## Which of the point defects in crystals that contain lead has the wanted maximum gap near the Fermi level

Which of 14 point defects in crystals that contain lead has a maximum gap near the Fermi level of 0.45 eV, within 0.05 eV? The maximum gap near the Fermi level is calculated with r2SCAN+rVV10 in the unnamed code, one candidate at a time.

Values of the distance to the site's neighbours for all candidates, known from earlier calculations, are given here.

```
candidate   crystal structure                                             defect  mean distance to neighbours (Å)
Si3PbC4                  P3m1                         Ga-doped, cell of 32 atoms                           2.0012
PbS                 rock salt                                            3.7% Ir                           2.4534
PbSbS2Br                 C2/m                         As-doped, cell of 30 atoms                           2.8167
SnPb5Te4S2                 Pm                         Na-doped, cell of 24 atoms                           3.1079
PbTiO3                   P4mm                         Ge-doped, cell of 40 atoms                           2.5421
Ti3Pb2O8                 C2/m                         Sb-doped, cell of 26 atoms                           1.9935
Ti3PbO8                  Cmmm                         Sc-doped, cell of 48 atoms                           2.0914
PbTe                rock salt                         Au-doped, cell of 32 atoms                           3.0635
Pb3SeS2                I4/mmm                         Bi-doped, cell of 30 atoms                           3.1063
Al2PbO4                  Ama2                         Ge-doped, cell of 42 atoms                           1.7511
SnPb3O4                  I4mm                         Cu-doped, cell of 32 atoms                           1.9368
Pb4SeS3                  Cmmm  12.5% Al, +1.5% biaxial strain in the (001) plane                           2.7736
MgPbTeSe                  R3m                         Ga-doped, cell of 28 atoms                           3.0894
SnPb3O6                   R-3                         Bi-doped, cell of 40 atoms                           2.1305
```

To choose among the candidates, we use what earlier results for point defects in crystals that contain lead show: a larger distance to the site's neighbours mostly comes with a smaller maximum gap near the Fermi level.

For Bi-doped Pb3SeS2, the first candidate, the calculated maximum gap near the Fermi level is 0.29 eV. The value is too low. A smaller distance to the site's neighbours should help, so Au-doped PbTe (3.0635 Å) is next. Its result is 0.66 eV. That is too high, so the next candidate has a larger distance to the site's neighbours: Ga-doped MgPbTeSe, with 3.0894 Å. It gives 0.57 eV. The search stops here without a result. Applied to the results so far, the rule used in this search narrows the distance to the site's neighbours of the wanted crystal to the interval from 3.0894 Å to 3.1063 Å. No untried candidate lies in that interval. The closest computed value is 0.57 eV, which is that of Ga-doped MgPbTeSe.